**Identifying a crystal with a prescribed band gap among crystals that contain magnesium**

Calculations with G0W0@r2SCAN in VASP are used to find, among 13 crystals that contain magnesium, a crystal with a band gap of 2.83 eV, within 0.20 eV. The candidates are treated one at a time. The calculations were performed on crystal structures that had first been relaxed with r2SCAN. The following table lists the known mean atomic mass of each candidate.

\begin{tabular}{lr}
\hline
candidate & mean atomic mass (u) \\
\hline
Rb2Mg2SbP (P4mm) & 62.0 \\
MgBe3Se4 (P-43m) & 45.9 \\
MgZnW2N4 (Imm2) & 64.2 \\
MgSn2PbTe4 (P2/m) & 122.4 \\
K2Mg2SbP (P4mm) & 46.6 \\
Na2Mg2SbP (P4mm) & 41.2 \\
MgO (rock salt) & 20.2 \\
MgZn3Te4 (P3m1) & 91.4 \\
MgWN2 (P6\_3/mmc) & 59.0 \\
MgZn3Se4 (P3m1) & 67.0 \\
CaMg3Se4 (Cm) & 53.6 \\
Mg2Cd2TeS3 (R3m) & 62.2 \\
MgAlGaO4 (Imma) & 26.4 \\
\hline
\end{tabular}

For crystals that contain magnesium, previous results suggest that the mean atomic mass and the band gap tend to move in opposite directions: those with a higher mean atomic mass mostly have a smaller band gap. This serves as a guide in the present search. Starting with MgSn2PbTe4, the calculated band gap is 0.39 eV. Since the result falls short of the target, the next candidate is chosen with a lower mean atomic mass. This is MgZn3Te4, with a mean atomic mass of 91.4 u, and its calculation yields 2.57 eV. The result is below the target, which points to a crystal with a lower mean atomic mass. For MgZn3Se4, with a mean atomic mass of 67.0 u, the value obtained is 2.86 eV. With this result, the crystal sought has been found, the target of 2.83 eV having been met after three runs.